**Biaxial strain in the (10-10) plane needed to reach a target mean nearest-neighbour distance in SiC (wurtzite)**

Using PBEsol in Quantum ESPRESSO, we determine at which biaxial strain in the (10-10) plane the mean nearest-neighbour distance of SiC (wurtzite) comes to 1.894 Å, within 0.001 Å. The data set covers the settings 0, +1.5, +3 and +4.5 % and no others.

A first calculation at 0 % yields 1.883 Å. The value so far is too low. Since stretching a crystal usually moves its atoms apart, the next setting to try is +3 %, which gives 1.894 Å. The run at +3 % gives 1.894 Å, which meets the target. In total the search needed two runs.